Which of 11 crystals of space group P4/mmm that contain fluorine has a volume per atom of 19.4 Å³, within 0.7 Å³? We calculate the volume per atom with PET-MAD-S 1.6 in UPET, one candidate at a time. The known mean atomic mass of all candidates appears in the following table.

```
candidate  mean atomic mass (u)
Na2CuBiF6                  43.2
Tl2BrF                    126.9
RbBr2F                     66.1
MgPbF4                     51.2
KWN2F                      54.0
Ag2ClF                     67.5
CuPbPF                     80.2
AlH2F                      12.0
SrCaF4                     33.9
AuHF2                      59.0
BaCdF4                     54.3
```

Earlier results for crystals of space group P4/mmm that contain fluorine guide the search. In these crystals, the volume per atom is mostly larger when the mean atomic mass is higher. A first calculation for Tl2BrF yields 31.1 Å³. Since the value is too high, we choose CuPbPF, with a lower mean atomic mass of 80.2 u. The calculation gives 19.1 Å³. This value meets the target of 19.4 Å³, so the search has found its crystal.